To find the biaxial strain in the (11-20) plane that brings the mean nearest-neighbour distance of InN (wurtzite) to 2.1765 Å within 0.0009 Å, runs with PW91 in Quantum ESPRESSO are made at several settings. Runs could be performed at -2.25, -1.5, -0.75 and 0 % and at no other settings.

The search begins at 0 %, which gives 2.1833 Å. Here the value was too high, and stretching a crystal usually moves its atoms apart. The next setting chosen on that basis was −0.75 %, giving 2.1765 Å. The result falls within the tolerance, which concluded the search.